We seek the biaxial strain in the (10-10) plane at which the volume per atom of SiO2 (P6_222) reaches 13.575 Å³ within 0.020 Å³, using calculations with BKS in LAMMPS 22 Jul 2025. The accessible settings are limited to -2, -1, 0, +1 and +2 %.

A first run at −1 % gives 13.693 Å³.

Because stretching a crystal usually gives it more volume, a value that is too high calls for −2 %. This gives 13.569 Å³.

The result matches the target of 13.575 Å³ within tolerance, and no further runs are needed.

Interpolation between the runs places exactly 13.575 Å³ at about −1.95 %.